The question is at which pressure the minimum direct gap of TaNbO5 (Pm) reaches 2.83 eV, to within 0.02 eV. We answer it by calculation with PBEsol in CP2K 2026.2. Before these calculations, the structures had been relaxed with a different method, r2SCAN. It is worth stating the constraint explicitly: the only settings available for runs are 0, 1.5, 3, 4.5 and 6 GPa.

Starting at 3 GPa, we find 2.59 eV.

That is too low, and from one run we cannot tell which way to go. So we try 6 GPa as well, which gives 2.83 eV. The result is close enough to the target of 2.83 eV, and no further runs are needed.